## HfTeS (single layer): adjusting the biaxial strain in its plane to match a given mean nearest-neighbour distance

We want the biaxial strain in its plane that brings the mean nearest-neighbour distance of HfTeS (single layer) to 2.6962 Å, with a tolerance of 0.0010 Å. To find it, we run calculations with PBE in VASP at several settings. For this exercise, a calculation can be done at 0, +0.75, +1.5 and +2.25 %, but not in between or beyond these values.

The first run, at 0 %, gives 2.6797 Å.

The value so far is too low. Since stretching a crystal usually moves its atoms apart, the next setting should be +1.5 %. It gives 2.6961 Å. This meets the target of 2.6962 Å within the tolerance, which took two runs in all.